# Determination of the biaxial strain in the (001) plane at which ZnCdCu4Sn2S8 (C2) reaches a target strain normal to the plane

This search determines the biaxial strain in the (001) plane that brings the strain normal to the plane of ZnCdCu4Sn2S8 (C2) to 1.0 %, within 0.2 %. Calculations use PBEsol and are performed in VASP 6.6.1. Runs are available only at the following settings: -2, -1, +1 and +2 %.

Starting at +1 %, the result is -0.9 %.

The current result is too low. It is known that a crystal that is stretched in a plane usually gets thinner across it. Accordingly, -1 % is chosen next. Result: 0.9 %.

This is within the tolerance, and the search ends.